Which biaxial strain in the (10-10) plane puts the density of ZnCdTeSe (R3m) at 5.85 g/cm³, within 0.01 g/cm³? Calculations with Stillinger-Weber in LAMMPS settle it. Runs are only available at -3.6, -2.4, -1.2 and 0 %.

First run at 0 %, result 5.68 g/cm³.

Stretching a crystal usually lowers its density. With the current value too low, that points to −2.4 %, and the run there gives 5.85 g/cm³.

That is close enough, so the search stops after two runs.